Using r2SCAN in VASP 6.6.1, we calculated the electron affinity of one candidate at a time, looking among 10 films with (001) faces for a value of 4.293 eV within 0.100 eV. The structures used here had first been relaxed with a different method, PBE. The table below lists the band gap of each candidate, taken from earlier calculations.

```
candidate     crystal structure             film  band gap (eV)
Ge(001)                P4_32_12  7.2 Å, H-capped            1.7
Al4GeO8(001)               C2/m            7.6 Å            2.2
SnO2(001)                  Pbcn           10.6 Å            0.9
LaNbO4(001)              I4_1/a            8.8 Å            4.3
La4Y2O9(001)               C2/m            8.8 Å            4.0
TaAlO4(001)                C2/m            6.2 Å            4.8
TaNO(001)                P2_1/c           10.3 Å            2.2
AgCl(001)             rock salt           16.9 Å            1.5
SnF2(001)              P4_12_12           10.6 Å            3.6
KSbS2(001)                 C2/c           11.9 Å            1.7
```

The choice was guided by earlier results for films with (001) faces: among them, a larger band gap mostly came with a smaller electron affinity.

1. Starting with KSbS2(001), we found an electron affinity of 3.279 eV.
2. Since the value was below the target, the search moved to a smaller band gap with SnO2(001), at 0.9 eV, which gave 6.739 eV.
3. Drawing a straight line through the last two results, we estimated that the target lay at a band gap of about 1.5 eV. The closest remaining candidate was AgCl(001) (1.5 eV), which gave 4.225 eV.

This crystal fell within the tolerance, so the search was complete after three runs.